Which biaxial strain in the (0001) plane gives W4Se3S5 (P3m1) a volume per atom of 18.63 Å³? A deviation of up to 0.02 Å³ is accepted. The volume per atom is calculated with PET-MAD-S 1.6+D3(BJ) in UPET. Only -1.5, -1, -0.5 and 0 % are open to calculation.

A first calculation at −1.5 % gives 18.48 Å³.
The result is too low, and stretching a crystal usually gives it more volume. So −0.5 % is the next setting. It yields 18.77 Å³.
A linear estimate from the last two points gives about −0.98 %. We run the closest available setting, −1 %, and get 18.63 Å³.
This meets the target, 18.63 Å³, within the tolerance. The search took three runs.